# Target density of CdZnS2 (P-4m2): determination of the share of S replaced by Se

Calculations with PBEsol in VASP determine the share of S replaced by Se at which the density of CdZnS2 (P-4m2) comes to 5.3 g/cm³, within 0.1 g/cm³. Calculations are available only at 0, 25, 50, 75 and 100 %.

The search begins at 25 %, giving 4.9 g/cm³.
This is too low, and one run does not show which way to go, so a second run follows at 50 %. It gives 5.1 g/cm³.
By a straight line through the last two results, the target lies at about 75 %. Run at the nearest setting, 75 %: 5.3 g/cm³.
The result is within the tolerance, so the search stops here, after three runs.